The task is to find, among 8 crystals of space group Cmmm that contain gallium, one with a density of states near the Fermi level of 0.60 states/eV per atom ± 0.01 states/eV per atom. The candidates are calculated one after another with PBE in FLEUR. The mean atomic mass of each candidate is already known and listed below.

| candidate | mean atomic mass (u) |
|---|---|
| Ga3Pt5 | 148 |
| Ti2AlGa | 48 |
| Hf2AlGa | 113 |
| Sc2AlGa | 47 |
| Ga3Ni5 | 63 |
| Mn2AlGa2 | 55 |
| TaGa | 125 |
| Ga3Ru5 | 89 |

For crystals of space group Cmmm that contain gallium, earlier results suggest that a higher mean atomic mass usually comes with a lower density of states near the Fermi level, so the choice follows that trend.

The first candidate is Ga3Pt5. Its density of states near the Fermi level comes out as 0.33 states/eV per atom. This is too low, so a crystal with a lower mean atomic mass is taken next: Ga3Ni5, with 63 u. It gives 0.50 states/eV per atom. Since the value falls short of the target, we turn to a crystal with a lower mean atomic mass, Ti2AlGa (48 u). Its result is 0.85 states/eV per atom. The last two points, taken on a straight line, give about 59 u as the mean atomic mass for the target. The nearest remaining crystal is Mn2AlGa2, at 55 u, and it yields 0.61 states/eV per atom. This matches the target of 0.60 states/eV per atom within the tolerance. The crystal sought has been found.